Finding the strain along [010] under uniaxial stress that gives Ba2LaNbO6 (C2/m) the wanted volume per atom

Our question is this: which strain along [010] under uniaxial stress brings the volume per atom of Ba2LaNbO6 (C2/m) to 15.97 Å³, to within 0.01 Å³? To find out, we run calculations with r2SCAN+D3(BJ) in the unnamed plane-wave code. Only the settings -1, 0, +1 and +2 % can be used for the runs, so we have to pick from this list.

We start at 0 % and get 16.04 Å³. The value so far is too high. Since stretching a crystal usually gives it more volume, the next run uses −1 %, and it gives 15.97 Å³. This result is within the tolerance, and we are done after two runs.